# Volume per atom of AuSbS2 (P3m1) as a function of pressure

At which pressure does the volume per atom of AuSbS2 (P3m1) reach 24.8 Å³, within 0.1 Å³? PBEsol calculations in GPAW 26.7.0 answer this. The entries for this crystal cover 0, 0.5, 1 and 2 GPa and no other settings.

A first calculation at 0 GPa yields 25.2 Å³. The last result is too high. As pressure lowers the volume per atom, the next candidate is 1 GPa, whose run gives 24.7 Å³.

This satisfies the tolerance. No more settings are tried. Exactly 24.8 Å³ would lie at about 0.800 GPa, interpolated between the runs.